I look among 11 crystals that contain molybdenum for one with an effective electron mass of 0.57 mₑ, within 0.06 mₑ. Each candidate is calculated separately with PBE in CP2K.

The table below lists the band gap of each candidate, taken from earlier calculations.

| candidate | structure | band gap (eV) |
|---|---|---|
| CrAgMoBiO8 | I-4 | 1.353 |
| HfMoPbO6 | F-43m | 1.232 |
| Li2MoSnO6 | R3 | 2.103 |
| KLaMgMoO6 | F-43m | 1.933 |
| HfAg2MoO6 | R-3 | 0.925 |
| CaMgWMoO8 | I-4 | 3.148 |
| SrMgMoPbO6 | I-4 | 2.086 |
| Li3AlMo2As2O14 | P-1 | 2.724 |
| SrMoGeO6 | P312 | 1.859 |
| MgMoPb2O6 | I4/m | 1.453 |
| WMoTeO9 | P3m1 | 1.358 |

Among crystals that contain molybdenum, earlier results show that a larger band gap mostly comes with a larger effective electron mass. So I use the band gap to decide which candidate to try.

Starting with CaMgWMoO8, I find 2.06 mₑ.

I need a lower value, so I go to a crystal with a smaller band gap. For WMoTeO9, with 1.358 eV, I get 0.57 mₑ.

This is the crystal I was looking for, so the search ends after two runs.